For 16 crystals that contain antimony, the question is which one has a shear modulus of 34.7 GPa within 2.0 GPa. Runs use SevenNet-0 with SevenNet, one crystal at a time. Known mean nearest-neighbour distance of the candidates, from earlier calculations:

```
candidate,mean nearest-neighbour distance (Å)
GaAlSb2 (R3m),2.69
In5SbAs2P2 (R3m),2.64
KCo2SbAs (I4mm),2.55
Sr5Sb2PO12 (P-1),2.02
In3SbO6 (R3),2.18
AlGaInSb3 (P1),2.73
Hf2Sb2O7 (Fd-3m),2.14
Ni3Si5Sb (P3m1),2.34
Na3Ta2AgSb2O12 (R3),2.08
ZrNi2Sb (P6_3/mmc),2.61
ScGeSbTe4 (Cmme),2.96
Ga5SbAs2P2 (R3m),2.44
In7Ni4Sb (R3m),2.66
Ba4BiSb (I4mm),3.53
Li2CuHgSb2 (P3m1),2.74
GaB3Sb2As2 (P3m1),2.18
```

In earlier results for crystals that contain antimony, those whose mean nearest-neighbour distance is larger mostly have a lower shear modulus. The selection follows this rule, restricted to crystals that contain antimony.

The first candidate is GaAlSb2, with a shear modulus of 16.8 GPa. The result falls short of the target. Next is Ni3Si5Sb, whose mean nearest-neighbour distance is smaller at 2.34 Å, and it gives 21.5 GPa. Below target, so a smaller mean nearest-neighbour distance is needed. Na3Ta2AgSb2O12, at 2.08 Å, gives 76.1 GPa. This is too high, so a crystal with a larger mean nearest-neighbour distance is next: GaB3Sb2As2, with 2.18 Å. It gives 34.7 GPa. The value lies within the tolerance, so this crystal is the answer to the search.